### Matching a wanted mean nearest-neighbour distance among crystals that contain antimony

Among 14 crystals that contain antimony, one is sought whose mean nearest-neighbour distance is 2.22 Å, within 0.03 Å. Each candidate is calculated in turn, using PBE in GPAW. The table below lists the mean atomic mass of each candidate. These values are already known.

```
candidate	structure	mean atomic mass (u)
In2SbAs	Pmm2	106.6
CsSbP2	Fd-3m	79.2
SnSb	WC type	120.2
Al4SbAs3	I-42m	56.8
Sn3SbAs2	Immm	104.6
GaBSbP3	P3m1	49.2
AlSbAsP	P3m1	63.7
In8Sb3As5	Pm	103.7
Si2GeSb4	P2_1/m	88.0
Ga5Sb4As	Imm2	91.1
SrZrGaSb	Amm2	92.6
KSb2	C2/m	94.2
NaSbTeSe	R3m	87.8
InBSb2	R3m	92.3
```

Earlier work on crystals that contain antimony gives a rule. A higher mean atomic mass mostly means a larger mean nearest-neighbour distance. The search follows this rule.

The search starts with CsSbP2. It gives 3.06 Å.

The result is too high. The next candidate is GaBSbP3, with a lower mean atomic mass of 49.2 u. It gives 2.22 Å.

This crystal fits. Two runs were made in all.